**Finding the strain along [11-20] under uniaxial stress at which MoS2 (P6_3/mmc) reaches a set density**

Target: a density of 5.158 g/cm³, within 0.005 g/cm³, for MoS2 (P6_3/mmc). Setting varied: strain along [11-20] under uniaxial stress. Method: PBE+D3(BJ) in the unnamed plane-wave code. The accessible settings are limited to -1.5, -0.75, 0, +0.75 and +1.5 %.

The first run, at 0 %, gives 5.119 g/cm³. The current value is too low, and stretching a crystal usually lowers its density. This points to -1.5 % as the next setting. It gives 5.169 g/cm³. The target sits between the runs at -1.5 % and 0 %. The run at -0.75 % in between gives 5.144 g/cm³. No setting meets the tolerance. The results for -1.5 % and -0.75 % bracket the target of 5.158 g/cm³, but neither lies within tolerance. The closest is -1.5 %, at 5.169 g/cm³. A straight line between the two results reaches 5.158 g/cm³ at about -1.17 %.